The aim was to find, among 10 crystals of two elements, one whose bulk modulus is 73.56 GPa to within 5.00 GPa. I used optPBE-vdW in VASP and calculated one candidate at a time. I start from the volumes per atom obtained in earlier calculations, which the table below gives for each candidate.

```
candidate  structure  volume per atom (Å³)
MgO        rock salt                  9.56
MnIn2         P4/mmm                 21.80
MnAl2         P4/mmm                 16.12
Ge3C           P-4m2                 17.73
CaO        rock salt                 14.15
Mn2Al         I4/mmm                 11.62
BaO        rock salt                 21.66
SrO        rock salt                 17.64
CdO        rock salt                 13.74
BeO        rock salt                  6.13
```

For crystals of two elements, earlier results indicate that a larger volume per atom mostly goes with a smaller value of bulk modulus, and I chose the candidates with this in mind. My first calculation was for Mn2Al. The result is 203.05 GPa. That is too high, so I turned next to a crystal with a larger volume per atom: MnIn2, whose volume per atom is 21.80 Å³. It gives 57.71 GPa. The linear estimate from the last two results is a volume per atom of about 20.69 Å³. Among the remaining crystals, BaO with 21.66 Å³ is nearest, and its result is 71.16 GPa. This is the crystal sought, with a value that matches 73.56 GPa within the tolerance.